Setting the biaxial strain in the (0001) plane to reach a chosen density in CuCl (wurtzite)

We want to find the biaxial strain in the (0001) plane at which the density of CuCl (wurtzite) reaches 4.208 g/cm³, within 0.006 g/cm³. We answer this with calculations using PET-OMat-S in UPET. The runs are limited to -1, 0, +1 and +2 %.

At 0 %, the first run gives 4.170 g/cm³.

It is known that stretching a crystal usually lowers its density. The current value is too low, so the next setting was -1 %. This run gave 4.207 g/cm³. This is within the tolerance, and the search is finished.